**Biaxial strain in the (0001) plane needed for a chosen mean nearest-neighbour distance in Ga2O3 (R-3c)**

Which biaxial strain in the (0001) plane brings the mean nearest-neighbour distance of Ga2O3 (R-3c) to 1.9647 Å within 0.0010 Å? Runs with PBE in VASP answer this. Calculations exist for -1, -0.5, 0, +0.5 and +1 % and for no other settings.

We start at 0 %. The result is 1.9546 Å.

The value so far is too low. Since stretching a crystal usually moves its atoms apart, the next setting is +1 %. It gives 1.9653 Å. This is within the tolerance, so the search ends.